At which strain along [0001] under uniaxial stress would the band gap of Mg2ZnO3 (P-3m1) come to 2.92 eV, within 0.01 eV? We answered this with PBE runs in SIESTA 5.4.2. Only the settings -1.5, -1, -0.5 and 0 % were accessible to the calculations.

The first run, at 0 %, gave 2.88 eV. Because the first run, at an extreme setting, already gave a value that was too low, the search could only move in one direction. -0.5 % came next and gave 2.92 eV. The value was within the tolerance, which ended the search.